One at a time, 16 crystals that contain phosphorus are calculated with HSE06 in VASP 6.6.1 until one gives a minimum direct gap of 1.954 eV within 0.100 eV. Before the present calculations, each structure was relaxed with PBEsol. Known values of mean atomic mass for all candidates are given in the following table.

| candidate | structure | mean atomic mass (u) |
|---|---|---|
| AlB3P4 | P-4m2 | 23 |
| Ag3PS4 | Pmn2_1 | 60 |
| Al4AsP3 | R3m | 34 |
| B2PN | P3m1 | 17 |
| Bi4PClO4 | C2/m | 97 |
| Ga5AsP4 | I-4 | 55 |
| LiPN2 | I-42d | 16 |
| Sc2AlGa3PN5 | P3 | 36 |
| Al6AsP5 | Pm | 33 |
| CdSnSbP | R3m | 96 |
| Al4InP5 | R3m | 38 |
| Ca4P2O | I4/mmm | 34 |
| AlGa7As6P2 | R3 | 64 |
| CaZn2P2 | P-3m1 | 47 |
| AlIn3As2P2 | Cm | 73 |
| In4Sb3P | P-43m | 107 |

Earlier results for crystals that contain phosphorus indicate that those with a higher mean atomic mass mostly have a smaller minimum direct gap, which is used to guide the search.

We begin with Sc2AlGa3PN5, obtaining 3.453 eV. Next is AlGa7As6P2, whose mean atomic mass of 64 u is higher. Its result is 0.304 eV. From a straight line through the two latest points, the target lies near a mean atomic mass of 49 u. We calculate CaZn2P2, at 47 u, and obtain 1.995 eV. Matching the target of 1.954 eV, this crystal is the one sought, found after three runs.